The biaxial strain in the (100) plane giving a density of 3.64 g/cm³ ± 0.01 g/cm³ for AlInP2 (P-4m2) is sought. Runs are made with PBE+D3(BJ) in SIESTA 5.4.2. Only the settings 0, +0.8, +1.6 and +2.4 % are available for calculation.

The search begins at 0 %, which gives 3.68 g/cm³. Result so far: too high. It is known that stretching a crystal usually lowers its density. Accordingly, +1.6 % was run next and gave 3.60 g/cm³. The last two runs, joined by a straight line, put the target near +0.80 %. At +0.8 %, the nearest available setting, 3.64 g/cm³ is obtained. Result accepted: +0.8 % gives 3.64 g/cm³, after three runs in all.